At which share of Ga replaced by Al does the volume per atom of LiGaC (half-Heusler) come to 9.75 Å³, within a tolerance of 0.02 Å³? This is established through calculations with r2SCAN+D3(BJ) using GPAW. For this purpose, computations are limited to the values 0, 25, 50, 75 and 100 %.

The first run, at 50 %, gives 9.94 Å³. As the value is too high and the direction of change is not yet known, a second run at 75 % is performed, with a result of 9.84 Å³. A linear estimate based on the last two results places the target near 98 %. The run is therefore made at 100 %, the closest available setting, and yields 9.74 Å³. This value lies within the tolerance, and the search concludes.